The question was at which strain along [110] under uniaxial stress the volume per atom of HfTiN2 (P4/mmm) reached 10.73 Å³, within 0.01 Å³. It was answered with PET-OMat-S calculations in UPET 0.3.1. Runs were available for -1.6, -0.8, 0, +0.8 and +1.6 %, and only for these.

The run at 0 % came first and yielded 10.78 Å³. It is known that stretching a crystal usually gives it more volume. With the value too high, -0.8 % was chosen next and gave 10.73 Å³. Since this met the target within the tolerance, the search was complete after two runs.